## Screening crystals of space group Pnma that contain boron for a crystal with a given net spin moment per atom

The task is to pick, from 8 crystals of space group Pnma that contain boron, a crystal with a net spin moment per atom of 1.731 μB within 0.070 μB. We calculate the net spin moment per atom with PBE+U in VASP 6.6.1, one candidate at a time.

Earlier calculations provide the volume per atom of each candidate, and we list these values here.

```
candidate	volume per atom (Å³)
Mn2BO3F	11.4
GdOsB2	12.8
Co2BO3F	10.3
EuMoBC	15.6
FePtBO4	13.4
MnPdBO4	13.7
Ni2BO3F	9.9
VFeBO4	10.4
```

The choice is guided by a trend seen in earlier results for crystals of space group Pnma that contain boron: a larger volume per atom mostly comes with a larger net spin moment per atom.

For FePtBO4, the first candidate, the result is 0.000 μB. Since the result is too low, we move to EuMoBC, whose volume per atom of 15.6 Å³ is larger. Its result is 1.738 μB. This crystal is the one we were looking for, found after two runs.